# Selecting from crystals that contain lead by their minimum direct gaps

Which of 12 crystals that contain lead has a minimum direct gap of 2.369 eV, within 0.070 eV? To find out, the minimum direct gap is calculated with LDA in GPAW 26.7.0 for one candidate at a time. The crystal structures had been relaxed beforehand with PBEsol.

Already available for all candidates is the mean atomic mass, listed in the following table.

| candidate | structure | mean atomic mass (u) |
|---|---|---|
| Ba2TiPbO6 | P4mm | 62.6 |
| TaGaPb2N4 | P4mm | 90.1 |
| SnPbO3 | cubic perovskite | 74.8 |
| ZnPbSe2 | P3m1 | 107.6 |
| ZrSnPb2O6 | P4mm | 72.0 |
| Si5PbN8 | I-4 | 32.8 |
| ZrSnPb2O6 | R3m | 72.0 |
| Cd5PbSe4S2 | Cm | 95.8 |
| Pb3Te2Se | I4/mmm | 159.3 |
| TaPb2SbO6 | Amm2 | 81.3 |
| Cd5PbS6 | P3m1 | 80.1 |
| Ba2ZrPbO6 | I4/m | 66.9 |

For crystals that contain lead, earlier results link a higher mean atomic mass to a smaller minimum direct gap in most cases. The choice of the next candidate follows this rule. Calculated first, Ba2ZrPbO6 has a minimum direct gap of 2.196 eV. Since the value falls short of the target, the search moves to Ba2TiPbO6, whose mean atomic mass of 62.6 u is lower. Its result is 1.580 eV. The step to Ba2TiPbO6 did not bring the value closer to the target, despite the rule of thumb. Evidently the mean atomic mass is not the only factor, and the search proceeds. Being too low, the value points to a lower mean atomic mass. Accordingly, Si5PbN8 (32.8 u) is calculated next, giving 2.380 eV. Since this falls within the tolerance, the search is complete and this crystal is the answer.